This page tracks a search for the biaxial strain in the (001) plane that brings the volume per atom of NbMo3As4 (Pm) to 16.426 Å³ within 0.020 Å³, with each run done in the unnamed code at the PBEsol level. The calculations can only be carried out at -1, -0.5, 0, +0.5 and +1 %, so the answer has to come from among these settings.

A first run at 0 % comes out at 16.256 Å³. Our current value is too low. Physics points the way here: stretching a crystal usually gives it more volume. Following that, we moved to +0.5 % and obtained 16.338 Å³.

Drawing a straight line through the last two results puts the target near +1.04 %, so we run at +1 %, the closest setting available, and get 16.421 Å³. With that, the result sits within the tolerance of the target, and the search closes after three runs.